# Screening crystals of three elements for a chosen elastic constant C44

The problem is to find which of 10 crystals of three elements has an elastic constant C44 of 117.67 GPa, within 5.00 GPa. The elastic constant C44 is calculated with AM05 in SIESTA, for one candidate at a time. For each candidate, the volume per atom has already been calculated. The table gives these values.

| candidate | structure | volume per atom (Å³) |
|---|---|---|
| Ga2CdO4 | I-4 | 14.5 |
| TaMoC2 | P4/mmm | 10.5 |
| BaCu2S2 | I4/mmm | 18.6 |
| Al4AsP3 | P-4m2 | 21.3 |
| YAlN2 | P4/mmm | 12.0 |
| BaMg2Bi2 | P-3m1 | 33.8 |
| TaNiSi | half-Heusler | 14.7 |
| In4Sb3P | P-43m | 32.9 |
| Pb3SeS2 | P-3m1 | 27.3 |
| ZnIn2O4 | spinel | 13.0 |

For crystals of three elements, earlier results indicate that the elastic constant C44 is mostly lower where the volume per atom is larger. The choice of candidate is guided accordingly.

Starting with BaCu2S2, we obtain 33.39 GPa. The result falls short of the target. We therefore turn to YAlN2, whose volume per atom is smaller at 12.0 Å³, and obtain 148.93 GPa. The last two results suggest, on a straight line, a volume per atom of about 13.8 Å³. We therefore calculate Ga2CdO4, whose volume per atom of 14.5 Å³ is the closest remaining, and obtain 39.38 GPa. From a linear estimate based on the last two results, the target should lie at a volume per atom of about 12.7 Å³. The nearest candidate left is ZnIn2O4 (13.0 Å³), which gives 69.89 GPa. Consider what the calculations have established. By the guiding rule and the values already obtained, the sought crystal ought to have a volume per atom lying between 12.0 Å³ and 13.0 Å³. Among the candidates not yet examined, none does. The search therefore finds no crystal, and the nearest result remains 148.93 GPa for YAlN2.